Calculations with PBEsol in ABINIT 10.8.3 determine the band gap of 13 crystals that contain nitrogen, one at a time, until one comes to 3.936 eV, within 0.090 eV. Before these calculations, all structures had been relaxed with PBE. The mean atomic mass is already known for each candidate:

| candidate | structure | mean atomic mass (u) |
|---|---|---|
| WMo3N4 | Cmce | 66.0 |
| SrZn2N2 | P-3m1 | 49.3 |
| NbWCN | P3m1 | 75.7 |
| ScInN2 | P-3m1 | 46.9 |
| Sc2AlN3 | P-3m1 | 26.5 |
| YBe2N2Cl | P-6m2 | 28.4 |
| Zr2CN | P4/mmm | 52.1 |
| AlN | wurtzite | 20.5 |
| ZrRuN2 | R-3m | 55.1 |
| InAlN2 | Pmn2_1 | 42.5 |
| Ga3AlN4 | Cm | 36.5 |
| MoN | NiAs type | 55.0 |
| ScBe2N2Cl | P-6m2 | 21.1 |

Among crystals that contain nitrogen, a higher mean atomic mass has mostly gone with a smaller band gap in earlier results. The search uses this to pick the next candidate.

The first candidate is ScBe2N2Cl, with a band gap of 0.158 eV. This is too low, so a crystal with a lower mean atomic mass is next: AlN, at 20.5 u. It gives 3.971 eV. The search ends with this crystal, which meets the target of 3.936 eV after two runs.